Here are 16 crystals that contain aluminium. We want one whose formation energy comes to -3.18 eV/atom, within 0.10 eV/atom. Candidates are calculated one after another with AM05 in Quantum ESPRESSO. The following table shows the mean nearest-neighbour distance of each candidate. These values come from earlier calculations.

```
candidate,structure,mean nearest-neighbour distance (Å)
TaAlO4,I-4m2,1.941
YAlN2,P4/mmm,2.279
Al2PN,P3m1,2.027
La2YAlO6,P3m1,2.213
ScAlO3,R-3,1.936
LaAlO3,P3m1,2.044
YAlO3,R32,2.012
Al3Ni,R-3m,2.536
AlCu3,Pm-3n,2.364
Sc2AlInN4,Pmmm,2.152
Al2CuPd,P-3m1,2.503
Al2CO,I-42d,1.931
Al2NiAg,P-6m2,2.525
Al2CuAu,P-3m1,2.509
Al2Ni7Pb2,P-6m2,2.410
ScAlO3,R3c,1.918
```

Earlier results for crystals that contain aluminium show a pattern. Those with a larger mean nearest-neighbour distance mostly have a higher formation energy. That helps steer the search. We start with YAlO3. The calculation gives -3.06 eV/atom. That is too high, so the next candidate should have a smaller mean nearest-neighbour distance. The choice is TaAlO4, whose mean nearest-neighbour distance is 1.941 Å. It gives -2.81 eV/atom. With TaAlO4, the value went the wrong way. The mean nearest-neighbour distance clearly does not tell the whole story. We continue. Since the value is too high, the next candidate is ScAlO3 (R3c), with a smaller mean nearest-neighbour distance of 1.918 Å. Its result is -3.20 eV/atom. That result is close enough to the target of -3.18 eV/atom. The search ends with this crystal.